Selection from crystals that contain arsenic by elastic constant C44

One candidate at a time, the elastic constant C44 of 10 crystals that contain arsenic is calculated with SevenNet-l3i5 in SevenNet 0.13.0 until one comes to 27.0 GPa, within 1.0 GPa.

Previously calculated formation energy for each candidate:

| candidate | structure | formation energy (eV/atom) |
|---|---|---|
| Al2SbAs | P3m1 | −0.2951 |
| In4SbAs2P | R3m | −0.1806 |
| Al5GaAs5P | P3m1 | −0.2458 |
| Ga2SbAs | P3m1 | −0.2042 |
| In4BiAsP2 | R3m | −0.1094 |
| Ga6As5P | P3m1 | −0.3574 |
| Al3As2P | I-4m2 | −0.5518 |
| Ca2Sc2As2C | P-6m2 | −0.6541 |
| TaNb3Ge4Sb2As2 | I4mm | −0.3462 |
| In2SbAs | P3m1 | −0.1636 |

Trend from earlier results, limited to crystals that contain arsenic: higher formation energy, mostly lower elastic constant C44. Candidates are picked accordingly. First calculated: Al5GaAs5P, at 22.0 GPa. The result falls short of the target. Next is a crystal with a lower formation energy, Al2SbAs (−0.2951 eV/atom), which gives 20.4 GPa. The result for Al2SbAs moved away from the target, against the rule of thumb. Formation energy alone does not decide the outcome. The search continues. To bring the value up, Ga6As5P is taken next, with a lower formation energy of −0.3574 eV/atom. It gives 27.5 GPa. This crystal meets the criterion, so no further candidates are checked.